The aim is to identify, among 10 crystals that contain oxygen, a crystal with a maximum atomic spin moment within 0.1 μB of 2.4 μB. The maximum atomic spin moment is obtained with PBE in the unnamed plane-wave code for a single candidate at a time.

Previous calculations have established the density of states at the Fermi level of all candidates. The values are collected in the table that follows.

```
candidate  structure  DOS at the Fermi level (states/eV per atom)
La2ScTiO6       I4/m                                        0.469
CsYCr2O6      P4/mmm                                        0.279
MoO2        P4_2/mnm                                        0.235
Sr2TiRuO6       I4/m                                        0.228
Sr2ZrRuO6       I4/m                                        0.288
Ba2ZrMnO6     P4/mmm                                        0.125
Ti2GaCuO6     P4/mmm                                        0.622
Ba2TiMnO6     P4/mmm                                        0.086
Sr2ZrVO6      P4/mmm                                        0.261
FeO         P4_2/mmc                                        0.840
```

The choice follows a trend seen in earlier results for crystals that contain oxygen, in which a higher density of states at the Fermi level mostly goes with a smaller maximum atomic spin moment.

Starting with Sr2TiRuO6, one obtains a maximum atomic spin moment of 1.1 μB. Being too low, this result points to a crystal with a lower density of states at the Fermi level. The choice falls on Ba2TiMnO6 (0.086 states/eV per atom), which yields 2.4 μB. The calculation for Ba2TiMnO6 gives 2.4 μB, which satisfies the target of 2.4 μB. In all, two runs were made.